Exercise: at which pressure does the basal-plane phonon-limited hole mobility at 300 K of BN (wurtzite) reach 594 cm²/(V s), within 4 cm²/(V s)? Calculations with PBEsol in Quantum ESPRESSO 7.5 answer this. For the mobility, the bands were fitted to HSE06 in VASP, and the electron–phonon couplings come from a GGA in Quantum ESPRESSO. The search is restricted to 0, 2.5, 5, 7.5 and 10 GPa, since no other settings can be run.

Run 1, at 0 GPa, gives 551 cm²/(V s).

Since the first run sat at the end of the range and came out too low, the search can move in one direction only. Step: 2.5 GPa, giving 572 cm²/(V s).

A linear estimate gives about 5.1 GPa. The nearest setting that can be run is 5 GPa. It gives 592 cm²/(V s).

This is within the tolerance, and the search stops here, after three runs.

The following table summarizes every run described above, in order.

| pressure (GPa) | basal-plane phonon-limited hole mobility at 300 K (cm²/(V s)) |
|---|---|
| 0 | 551 |
| 2.5 | 572 |
| 5 | 592 |